A search among crystals that contain lutetium for a wanted band gap

There are 14 crystals that contain lutetium to choose from. The aim is a band gap of 1.56 eV, within 0.20 eV. Candidates are calculated one after the other with PBE in VASP 6.6.1. Each candidate's formation energy is available from earlier calculations. These values appear in the table that follows.

```
candidate          formation energy (eV/atom)
LuVO4 (P2_1)                            -2.76
Lu2InN3 (Immm)                          -1.15
Lu2ZrCoO6 (Fm-3m)                       -2.38
LuYTa2O8 (P2)                           -3.29
LuSc2BiO6 (R32)                         -2.83
LuTiTeO6 (P312)                         -2.38
LuMgAlC2 (P-4m2)                         0.02
LuGa2InO6 (R3)                          -2.16
LuGaAg2O4 (C2/m)                        -1.75
La3LuO6 (R-3)                           -3.53
Lu2Zn3In3 (Pmm2)                        -0.28
LaLuTa2O8 (P-1)                         -3.26
Lu4PClO4 (C2/m)                         -2.99
LuH2 (fluorite)                         -0.65
```

We draw on earlier results for crystals that contain lutetium. In these, a higher formation energy usually comes with a smaller band gap. The search is guided accordingly.

We begin with LuGaAg2O4. The result is 1.04 eV. The value is too low. A lower formation energy is called for, so Lu2ZrCoO6 comes next (-2.38 eV/atom). The result is 0.00 eV. The rule of thumb fails for Lu2ZrCoO6. Its result lies further from the target. So the formation energy is only a partial guide, and the search continues. To raise the result, we chose La3LuO6, whose formation energy is lower (-3.53 eV/atom). This gives 3.91 eV. A linear estimate from the last two results points to a formation energy near -2.84 eV/atom. The closest candidate left is LuSc2BiO6, with -2.83 eV/atom. Its value is 1.76 eV. For LuSc2BiO6, the result of 1.76 eV is acceptable. The search is complete.